The task is to find, among 16 crystals that contain chromium, one with a Young's modulus of 288 GPa, within 20 GPa. Candidates are calculated one by one with PET-OMat-S in UPET 0.3.1. Below are the candidates with their volume per atom, taken from earlier calculations.

| candidate | structure | volume per atom (Å³) |
|---|---|---|
| Nb5Cr4W | P4/mmm | 15.42 |
| CrSi2 | I4/mmm | 11.96 |
| HfTa2CrN4 | P3m1 | 12.98 |
| VCrN2 | Pmm2 | 8.29 |
| CrCdSe2 | R3m | 27.02 |
| Cr2AlGaO6 | R3 | 9.85 |
| CrTeO6 | P4mm | 13.36 |
| Cr3SiO8 | Pmmm | 9.49 |
| CrFeTe2 | Imm2 | 20.97 |
| Cr4AlGa | P4/nmm | 12.67 |
| Ti2CrN3 | I4/mmm | 9.34 |
| MnCrTl2Cl6 | P4/mmm | 25.39 |
| CrMoN2 | P-3m1 | 9.25 |
| TiCr4C5 | R-3m | 8.77 |
| Cr2WB3 | Amm2 | 9.16 |
| NbCrC | P2/m | 12.04 |

Earlier results for crystals that contain chromium show that a larger volume per atom mostly goes with a lower Young's modulus. This guides the choice among these candidates.

First comes HfTa2CrN4. The calculated Young's modulus is 136 GPa. The value falls short. A smaller volume per atom should help, so VCrN2 (8.29 Å³) is next. It gives 608 GPa. A linear estimate from the last two results points to a volume per atom of about 11.47 Å³. The closest candidate left is CrSi2, with 11.96 Å³. Its result is 380 GPa. Since the result is too high, the next choice is Cr4AlGa, with a larger volume per atom of 12.67 Å³. The calculation gives 211 GPa. The result is below the target, so we pick a crystal with a smaller volume per atom. This is NbCrC, with 12.04 Å³. It yields 277 GPa. This crystal meets the target. No further candidates are needed.